I ask which of 11 crystals of two elements has a band gap of 1.8 eV, within 0.1 eV, and calculate the band gap for one candidate at a time with PBEsol+D3 in GPAW. Before these calculations I relaxed the crystal structures with a different method, r2SCAN. Known beforehand is the mean atomic mass of each candidate. It is listed here.

```
candidate           mean atomic mass (u)
AlN (wurtzite)                     20.49
InAs (zinc blende)                 94.87
CaC2 (I4/mmm)                      21.37
GaAs (wurtzite)                    72.32
Ag2S (Pn-3m)                       82.60
SiN (Pnnm)                         21.05
La2O3 (Ia-3)                       65.16
Al5Cd3 (P2/m)                      59.02
CeO2 (fluorite)                    57.37
CuAg (Pmma)                        85.71
GeC (P3m1)                         42.32
```

In earlier results for crystals of two elements, crystals with a higher mean atomic mass mostly had a smaller band gap. I rely on this when picking the next candidate.

A first calculation, for GaAs, gives a band gap of 0.4 eV. Since the result lies below the target, I choose a candidate with a lower mean atomic mass. It is GeC (42.32 u), and the result is 2.0 eV. Since the result lies above the target, I choose a candidate with a higher mean atomic mass. It is CeO2 (57.37 u), and the result is 1.9 eV. This crystal fits 1.8 eV, and it ends the search after three runs.